Finding the biaxial strain in the (0001) plane that gives ZrSiC2 (P6_3mc) a target density

I look for the biaxial strain in the (0001) plane that gives ZrSiC2 (P6_3mc) a density of 4.555 g/cm³, within 0.009 g/cm³. Method: PET-OMAD-S, run in UPET. I have no settings other than -3, -2, -1 and 0 % to work with.

First run, at 0 %: 4.495 g/cm³.

Current result: too low. Because stretching a crystal usually lowers its density, the next setting is -1 %. It gives 4.552 g/cm³. That is within the tolerance, so I stop here.